**Selection of a crystal with a prescribed formation energy from crystals that contain niobium**

The question considered is which of 12 crystals that contain niobium reaches a formation energy of -1.866 eV/atom, with a tolerance of 0.100 eV/atom. The formation energy is computed candidate by candidate, with MACE-MPA-0 in MACE 0.3.16.

Each candidate's mean nearest-neighbour distance has already been calculated. The values are given in the table below.

| candidate | mean nearest-neighbour distance (Å) |
|---|---|
| NbVN (P3m1) | 2.0619 |
| TaNb2AlW4 (P4/mmm) | 2.7848 |
| NbO2 (C2/m) | 1.9518 |
| TaNb5Co4Cu2 (I4/mmm) | 2.6760 |
| HfNbN2 (Pmmn) | 2.2313 |
| NbAl6W2 (C222) | 2.6713 |
| NbGeO4 (R-3m) | 2.1167 |
| Ta2NbSiC2 (I4mm) | 2.2570 |
| Hf2Ti2NbN5 (Imm2) | 2.1769 |
| Hf2Nb3C2N3 (Imm2) | 2.2239 |
| NbAl2Ru3 (P4/mmm) | 2.6491 |
| Zr2HfNbO8 (I-4) | 2.0256 |

Among crystals that contain niobium, a larger mean nearest-neighbour distance has mostly gone with a higher formation energy in earlier results, and the search uses this as a guide.

The first candidate is TaNb5Co4Cu2, with a formation energy of -0.038 eV/atom.

As the result exceeds the target, the next candidate should have a smaller mean nearest-neighbour distance. Hf2Ti2NbN5, with 2.1769 Å, yields -1.625 eV/atom.

A straight line through the last two results puts the target at a mean nearest-neighbour distance of about 2.1011 Å. Of the remaining candidates, NbGeO4 comes nearest (2.1167 Å) and gives -1.900 eV/atom.

This value lies within the tolerance, which identifies the crystal sought. The search stops after three runs.